Here the goal is a lattice parameter a of 5.86 Å for SiGe (zinc blende), to within 0.06 Å, by adjusting the share of Si replaced by Sn. I did the calculations with r2SCAN+SOC in the unnamed plane-wave code. Keep in mind that I can only compute at 0, 25, 75 and 100 %.

At 0 % the first calculation gives 5.55 Å.

A run at one limit of the range gave a value that is too low. The search can only move inward from there. Next comes 75 %, with a result of 5.98 Å.

The target falls between 0 % and 75 %. At 25 %, between them, I get 5.69 Å.

Neither 25 % nor 75 % is within the tolerance, although 5.86 Å lies between their results and there is no setting in between. 75 % is the closest, giving 5.98 Å. Linear interpolation gives about 54 % for the target.